**Finding a crystal with the wanted gap between filled and empty levels among tellurium-doped crystals that contain sulfur**

I looked for a crystal among 14 tellurium-doped crystals that contain sulfur with a gap between filled and empty levels of 0.587 eV, give or take 0.070 eV. Each candidate was calculated in turn with PBE in VASP. The table below gives the distance to the site's neighbours of each candidate, taken from earlier calculations.

| candidate | crystal structure | defect | mean distance to neighbours (Å) |
|---|---|---|---|
| LaCuSO | P4/nmm | Te-doped, cell of 32 atoms | 2.680 |
| AgBiS | Pnma | Te-doped, cell of 24 atoms | 2.814 |
| ZnS | P6_3mc | Te-doped, cell of 48 atoms | 2.585 |
| Hf2Si2SeS | P4mm | Te-doped, cell of 24 atoms | 2.943 |
| Mg2SnPb3S6 | P3m1 | Te-doped, cell of 36 atoms | 3.125 |
| CdCu2GeS4 | Pmn2_1 | Te-doped, cell of 32 atoms | 2.618 |
| Cd3SeS2 | C2 | Te-doped, cell of 24 atoms | 3.194 |
| Mg2SeS | P-4m2 | Te-doped, cell of 32 atoms | 2.744 |
| Pb2SeS | R-3m | Te-doped, cell of 28 atoms | 3.205 |
| Sn2SeS3 | Imm2 | Te-doped, cell of 24 atoms | 2.907 |
| GaInSeS | – | Te-doped, sheet, cell of 36 atoms | 2.806 |
| Hf2SnSe3S3 | – | Te-doped, sheet, cell of 27 atoms | 2.921 |
| Cd4Se3S | P-43m | Te-doped, cell of 32 atoms | 2.830 |
| Zn2HgSeS2 | P3m1 | Te-doped, cell of 36 atoms | 2.853 |

In earlier results for tellurium-doped crystals that contain sulfur, the gap between filled and empty levels is mostly smaller when the distance to the site's neighbours is larger. This trend guides the choice. I started with Te-doped ZnS, which gives 1.649 eV. Above the target, so I went to a larger distance to the site's neighbours. Te-doped Zn2HgSeS2 (2.853 Å) gives 0.000 eV. A straight line through the last two results puts the target at a distance to the site's neighbours of about 2.758 Å. The nearest candidate left is Te-doped Mg2SeS (2.744 Å), and it gives 2.420 eV. By a straight line through the two latest results, the target lies near a distance to the site's neighbours of 2.827 Å. So next is Te-doped Cd4Se3S, at 2.830 Å: 0.544 eV. This is the crystal I was looking for, so the search ends here.